**Setting the strain normal to the plane of LiNbO3 (R3c) by means of the biaxial strain in the (11-20) plane**

At what biaxial strain in the (11-20) plane does the strain normal to the plane of LiNbO3 (R3c) come to -0.590 %, within 0.200 %? Calculations with PBE in Quantum ESPRESSO 7.5 provide the answer. I could run the calculations only at the following settings: -2.4, -1.2, +1.2 and +2.4 %.

At -2.4 %, the first calculation yielded 1.632 %. The last result was too high, and because a crystal that is stretched in a plane usually gets thinner across it, the following run used +1.2 %. It returned -0.720 %. Since this value lies within the tolerance, no further runs were needed, and the search took two runs in total. Interpolating between the runs, exactly -0.590 % would be reached at about +1.00 %.